The task: find the share of Si replaced by Ge at which the formation energy of Si3N4 (P6_3/m) comes to -0.727 eV/atom, within 0.050 eV/atom. The runs use PBEsol in VASP 6.6.1. Only a limited set of settings is available. It consists of 0, 33.3, 50, 83.3 and 100 %.

First try: 0 %. This gives -1.262 eV/atom. At the end of the range, the first run gave a value that is too low. That leaves settings on one side only. Next is 50 %, which gives -0.723 eV/atom.

The result matches -0.727 eV/atom within the tolerance. We stop here. Interpolating between the runs, the value would be exactly -0.727 eV/atom near 49.6 %.